The task is to find which of 9 films with (11-20) faces that contain selenium has an electron affinity of 4.231 eV, within 0.030 eV. We calculate the electron affinity one candidate at a time with PBEsol in GPAW. We already know the band gap of each candidate from earlier calculations, listed here.

```
candidate         crystal structure    film  band gap (eV)
Cd3TeSe2(11-20)                P3m1   8.8 Å            1.3
InAgSeS(11-20)                  R3m   7.7 Å            1.1
MgCdSe2(11-20)                 R-3m   7.9 Å            0.6
BeCdSeS(11-20)                  R3m   5.8 Å            2.2
Hg2SeS(11-20)                  P3m1   4.3 Å            1.5
MgSnPbSe3(11-20)               P3m1   8.3 Å            1.1
GaCuSeS(11-20)                 P3m1   7.7 Å            0.7
MnCdSeS(11-20)                  R3m   3.8 Å            0.4
Zn4Te2SeS(11-20)               P3m1  10.2 Å            1.7
```

Earlier results for films with (11-20) faces that contain selenium show that a larger band gap mostly goes with a smaller electron affinity. This guides the choice of the next candidate.

First, GaCuSeS(11-20) yields 4.457 eV. Above target. Next comes InAgSeS(11-20), with a larger band gap (1.1 eV), and the result is 4.444 eV. The result exceeds the target. We move to a larger band gap and take Hg2SeS(11-20) (1.5 eV), which yields 4.074 eV. Fitting a straight line to the last two points gives a band gap of roughly 1.3 eV. Of the remaining crystals, Cd3TeSe2(11-20) comes closest at 1.3 eV. It yields 4.236 eV. This crystal satisfies the target of 4.231 eV within the tolerance, and the search closes after four runs.